Screening crystals that contain zinc for a target volume per atom

Target: a volume per atom of 17.854 Å³, within 0.700 Å³, among 11 crystals that contain zinc. Each candidate is calculated in turn using PET-OMAD-S in UPET 0.3.1. Known values of mean atomic mass for all candidates are as follows.

\begin{tabular}{lrr}
\hline
candidate & structure & mean atomic mass (u) \\
\hline
Zn8Te4SeS3 & I-4m2 & 75.5 \\
ZnIn4HgS8 & F-43m & 70.1 \\
LiZn2 & P6/mmm & 45.9 \\
ZnCd2S3 & Imm2 & 64.4 \\
ZnCdO2 & Cm & 52.4 \\
ZnCd2Te3 & Imm2 & 112.2 \\
Zn2SnPbSb2As2 & C2 & 106.3 \\
Zn4HgTe2Se3 & R3m & 95.4 \\
Zn5Se4S & R3m & 67.5 \\
ZnHg2PbTe4 & R3m & 148.0 \\
Zn4TeSe3 & Cm & 78.3 \\
\hline
\end{tabular}

Earlier results suggest that, within crystals that contain zinc, the volume per atom is mostly larger where the mean atomic mass is higher. This informs the next choice.

A first calculation, for Zn8Te4SeS3, gives 23.806 Å³. That is too high. The next candidate has a lower mean atomic mass: ZnCdO2 (52.4 u), which gives 13.790 Å³. By a linear estimate, the target corresponds to a mean atomic mass of about 61.8 u. Of the remaining candidates, ZnCd2S3 is closest at 64.4 u. Its result is 22.747 Å³. Search closed without a match. On the results so far and the rule guiding the search, the wanted crystal should have a mean atomic mass between 52.4 u and 64.4 u, but none of the untried candidates falls within that range. The nearest result was that of ZnCdO2, at 13.790 Å³.